At what pressure does the minimum direct gap of KYMgN2 (P-4m2) come to 1.880 eV, within 0.010 eV? Calculations with LDA in CP2K answer this. Values exist only at 0, 1, 2, 3 and 4 GPa, with no intermediate settings.

Initially, at 0 GPa, the value is 1.648 eV. The next run uses 1 GPa and gives 1.717 eV. It lies on the only remaining side, because the first run, at an extreme setting, was too low.

By a straight line through the two latest runs, the target lies at about 3.4 GPa, so 3 GPa is next, giving 1.836 eV. A linear estimate places the target at about 3.7 GPa. The run at the nearest setting, 4 GPa, yields 1.887 eV. This meets the target within the tolerance and concludes the search.